## Determination of the pressure required for a target density in Ta (bcc)

The aim was to identify the pressure at which Ta (bcc) has a density of 16.9 g/cm³, within 0.1 g/cm³. To this end, r2SCAN calculations were carried out with GPAW. No runs are possible at settings other than 0, 4, 8 and 12 GPa.

A value of 16.5 g/cm³ resulted from the initial run at 0 GPa. The value obtained so far was too low. Since pressure raises the density, the search moved to 8 GPa, which gave 17.2 g/cm³. From a straight line through the two most recent points, the target is expected at about 4.6 GPa. The run at 4 GPa, the nearest available setting, yielded 16.9 g/cm³. With this value, the target is reproduced within the tolerance, and the search was terminated.